## A search among crystals that contain magnesium for a crystal with a given longitudinal speed of sound

Among 14 crystals that contain magnesium, we seek one whose longitudinal speed of sound equals 3.5 km/s within 0.1 km/s. The longitudinal speed of sound is computed with PBE in Quantum ESPRESSO 7.5, for a single candidate per run.

The table below lists the mean nearest-neighbour distance of each candidate, known from earlier calculations.

\begin{tabular}{lrr}
\hline
candidate & structure & mean nearest-neighbour distance (Å) \\
\hline
RbMgF3 & cubic perovskite & 2.2358 \\
Mg4HfN4 & P-43m & 2.1195 \\
MgZn3Se4 & P-43m & 2.5005 \\
MgNi3C & Pm-3m & 2.0675 \\
MgTe2 & Pa-3 & 2.8569 \\
Rb2CaMgF6 & Fm-3m & 2.2650 \\
MgO & rock salt & 2.1279 \\
Mg4Al6SO12 & I-43m & 1.8474 \\
Mg3Zn2CdSe6 & P3m1 & 2.5454 \\
NaLiMgC2O6 & R3 & 1.5170 \\
MgS & rock salt & 2.6141 \\
MgTe & rock salt & 2.9879 \\
MgZnCdS3 & P3m1 & 2.4277 \\
Ba3MgS4 & Pm-3m & 3.1257 \\
\hline
\end{tabular}

For crystals that contain magnesium, earlier results indicate that the longitudinal speed of sound is mostly lower when the mean nearest-neighbour distance is larger. The next candidate is chosen with this in mind. The first candidate is MgZnCdS3. Its longitudinal speed of sound comes out as 5.0 km/s. We are above the target and go to a larger mean nearest-neighbour distance: the calculation for MgTe2, with a mean nearest-neighbour distance of 2.8569 Å, yields 3.6 km/s. This crystal is therefore the one we were looking for, and the search ends after two runs.